### Matching a target ionisation energy within films with (11-20) faces

Which of 15 films with (11-20) faces has an ionisation energy of 4.681 eV, within 0.100 eV? You calculate the ionisation energy for one candidate at a time with LDA in VASP. You start from structures that were already relaxed with r2SCAN. Previous calculations supply the band gap of all candidates, listed below.

```
candidate	crystal structure	film	band gap (eV)
Pb2TeS(11-20)	R-3m	8.7 Å	1.1
Mg4Se3S(11-20)	P-6m2	11.1 Å	2.0
B2PN(11-20)	R3m	5.8 Å	1.1
NaSbO3(11-20)	R-3	5.3 Å	2.2
Na2PtC2(11-20)	P-3m1	4.5 Å	0.8
Al3GaO6(11-20)	R-3	9.8 Å	3.4
Si3Ge2C(11-20)	P3m1	3.6 Å	0.6
GaInBiAs(11-20)	R3m	13.2 Å	0.2
Zn2TeS(11-20)	R3m	4.0 Å	2.6
InCdSbS(11-20)	R3m	11.0 Å	0.7
Li2S(11-20)	P6_3/mmc	5.8 Å	2.9
Al2In3As5(11-20)	R3m	8.4 Å	1.1
AlGaSbAs(11-20)	P3m1	8.4 Å	1.0
BaMgC2O6(11-20)	R-3m	7.5 Å	3.7
Al3GaP2N2(11-20)	P3m1	8.7 Å	0.9
```

Among films with (11-20) faces, those with a larger band gap mostly have a higher ionisation energy in earlier results, and this guides our choice.

1. You start with Si3Ge2C(11-20), which gives 5.156 eV.
2. The value is too high. Next is GaInBiAs(11-20), whose band gap of 0.2 eV is smaller, and the result is 4.617 eV.

The value is close enough to 4.681 eV, so this crystal is the answer.